Our question concerns HfTiPb2S6 (Pmm2): which pressure yields a mean nearest-neighbour distance of 2.435 Å within 0.001 Å? We proceed by running PBE calculations in GPAW. Since calculations could be done at 0, 2, 4 and 6 GPa only, the question must be answered among these values.

A first calculation at 0 GPa yields 2.453 Å. 2 GPa is the next choice: the value is too high, and pressure usually brings the atoms closer together. It yields 2.445 Å. A straight line through the last two runs reaches the target at about 4.5 GPa. The nearest available setting is 4 GPa, which gives 2.436 Å. We have thus reached 2.435 Å within the tolerance, and the search finishes here.